### Minimum direct gap of crystals that contain gallium: search for a target value

Which of 8 crystals that contain gallium has a minimum direct gap of 0.909 eV, within 0.080 eV? Candidates were calculated one at a time with MS2 in GPAW. Relaxation of the structures had been done with HSE06, ahead of the calculations listed here. Known values of the mean atomic mass for the candidates were as follows:

```
candidate         mean atomic mass (u)
GaWBiO6 (P312)                    62.1
GaBiTeO6 (P312)                   55.8
KGaO2 (R-3m)                      35.2
AlGa2As2P (Imm2)                  57.9
GaBiSO6 (P312)                    45.2
NaGaO2 (R-3m)                     31.2
GaBiSeO6 (P312)                   50.4
GaAs (wurtzite)                   72.3
```

Previous results for crystals that contain gallium indicated that the minimum direct gap mostly fell as the mean atomic mass rose, those with a higher mean atomic mass having a smaller minimum direct gap. The search followed this.

The search began with KGaO2, which gave 3.721 eV. Too high, so the search moved to a higher mean atomic mass, choosing GaAs at 72.3 u. It gave 0.884 eV. Its result matched 0.909 eV within the tolerance, which made it the crystal looked for.